**The biaxial strain in the (001) plane at which Ba2ScNbO6 (P4/mmm) reaches a set mean nearest-neighbour distance**

At which biaxial strain in the (001) plane does the mean nearest-neighbour distance of Ba2ScNbO6 (P4/mmm) come to 2.1818 Å, within 0.0020 Å? The search answers this with r2SCAN calculations in VASP. Calculations are available only at -1.6, -0.8, 0, +0.8 and +1.6 %.

The starting point is -1.6 %. There the value is 2.1581 Å. A result that is too low calls for a change of setting. The change is chosen because stretching a crystal usually moves its atoms apart. -0.8 % is taken next. It yields 2.1655 Å. The straight line through the last two points gives +0.96 %. The nearest possible setting is +0.8 %. There the value is 2.1806 Å. The target of 2.1818 Å is reached within the tolerance. The search ends after three runs.